**Search over biaxial strain in the (10-10) plane for a target density of SiGe5N8 (R-3m)**

Runs with PBEsol in VASP were carried out on SiGe5N8 (R-3m) to find the biaxial strain in the (10-10) plane that gives a density of 6.282 g/cm³, within 0.020 g/cm³. For this question, results can be obtained at -2, -1, 0, +1 and +2 % only.

A first run was made at +1 %, giving 6.086 g/cm³. Because stretching a crystal usually lowers its density, a value that is too low indicates on which side the next setting should lie. The run is therefore made with 0 %. It gives 6.180 g/cm³.

A linear estimate from the last two runs places the target near -1.1 %. The closest available setting is -1 %, where 6.276 g/cm³ was obtained. The tolerance is met, so the search is ended here.